Here the search runs over 9 crystals of space group Cm that contain sulfur, seeking a band gap of 0.87 eV within 0.09 eV. We compute one candidate at a time, with PBEsol in GPAW with local orbitals.

The mean atomic mass is already known for every candidate and is listed below.

| candidate | mean atomic mass (u) |
|---|---|
| Cd5SeS4 | 76.93 |
| Zn3Al3As2PS3 | 46.17 |
| Cd4Te2SeS | 101.98 |
| Hg4Te2SeS | 146.07 |
| Au5PS4Cl2 | 101.25 |
| Zn2Cd3S5 | 62.83 |
| Mg5SeS4 | 32.87 |
| MgZnS2 | 38.45 |
| Zn4Te2SeS | 78.47 |

We choose with a rule drawn from earlier results for crystals of space group Cm that contain sulfur: a higher mean atomic mass mostly means a smaller band gap.

Our first choice is Hg4Te2SeS. Its band gap is 0.00 eV. The result lies below the target. We therefore move to Cd4Te2SeS, with a lower mean atomic mass of 101.98 u, and obtain 0.43 eV. Fitting a straight line to the last two results gives a mean atomic mass of about 56.86 u for the target. The best match left is Zn2Cd3S5, with 62.83 u, and it gives 1.30 eV. A straight line through the last two results puts the target at a mean atomic mass of about 82.18 u. Of the candidates left, Zn4Te2SeS comes nearest (78.47 u), and it gives 0.88 eV. So this crystal is the answer, matching 0.87 eV closely enough.